Among 13 crystals that contain aluminium, we searched for one with a shear modulus of 77.16 GPa to within 3.00 GPa. Each candidate was calculated in turn with SevenNet-l3i5 as implemented in SevenNet.

For each candidate, the volume per atom has been calculated previously. The values are collected below.

```
candidate	structure	volume per atom (Å³)
ScAlO3	Imma	9.77
AlGa2N3	I-4m2	11.36
Al2Ga3As4P	R3m	23.05
Al5Ru	I4/mcm	16.79
AlAgPtRu2	I4mm	15.06
AlIn2B2P5	Cm	17.44
Al2CuIr	Cmmm	16.35
Al10Ga2C3	C2	19.46
Sr5AlHg4	P4/mmm	32.14
AlGa3In2N6	Cm	12.91
ScAl3O6	R3	9.46
TiAlP2	P-4m2	21.65
AlFeN2O8	C2	10.95
```

For crystals that contain aluminium, earlier results indicate that the shear modulus is mostly lower where the volume per atom is larger. The choice of candidates follows this trend. The first candidate was Sr5AlHg4, with a shear modulus of 14.23 GPa. With the result below the target, we turned to Al10Ga2C3, whose volume per atom of 19.46 Å³ is smaller. It yielded 16.50 GPa. The value was too low. The next candidate, ScAlO3, has a smaller volume per atom of 9.77 Å³, and it gave 80.02 GPa. It is therefore the crystal that was looked for. The search required three runs.